We search 10 crystals of space group P6_3mc that contain selenium for one with a lattice parameter a of 4.1634 Å (to within 0.0200 Å), calculating candidates one by one with SevenNet-l3i5 in SevenNet 0.13.0.

The candidates and their known mean atomic mass are as follows.

| candidate | mean atomic mass (u) |
|---|---|
| MgCd2Se3 | 81.0 |
| Zn2SeS | 60.4 |
| Zn3SeS2 | 56.5 |
| Zn3Te2Se | 88.4 |
| MgZnSe2 | 61.9 |
| Cd3Te2Se | 111.9 |
| Mg2SeS | 39.9 |
| Hg2SeS | 128.1 |
| Mg3Te2Se | 67.8 |
| ZnSe | 72.2 |

Among crystals of space group P6_3mc that contain selenium, a higher mean atomic mass has mostly gone with a larger lattice parameter a in earlier results. We use this to pick candidates. Our first calculation, for Mg3Te2Se, yields 4.4870 Å. To bring the value down, the search moves to a lower mean atomic mass and takes Mg2SeS (39.9 u), which gives 4.1375 Å. The result is below the target. Next is Zn3SeS2, with a higher mean atomic mass of 56.5 u, giving 3.9192 Å. For Zn3SeS2, the value went the wrong way despite its mean atomic mass, which shows that other factors matter too. The search goes on. Since the value falls short, we try MgZnSe2, whose mean atomic mass is higher at 61.9 u. It gives 4.1522 Å. This crystal fits the search, and no further candidates need to be checked.